At what biaxial strain in the (0001) plane does WMoS4 (P-6m2) attain a volume per atom of 17.82 Å³, to within 0.09 Å³? Calculations with PBE+D3(BJ) in GPAW 26.7.0 are used to answer this. Within this study, a crystal can be evaluated at -3, -1.5, 0, +1.5 and +3 % only.

A first calculation is made at 0 % and returns 17.33 Å³.

The result up to this point is too low. Given that stretching a crystal usually gives it more volume, the setting +1.5 % is examined next. It gives 17.77 Å³.

This value satisfies the tolerance, and the search therefore ends.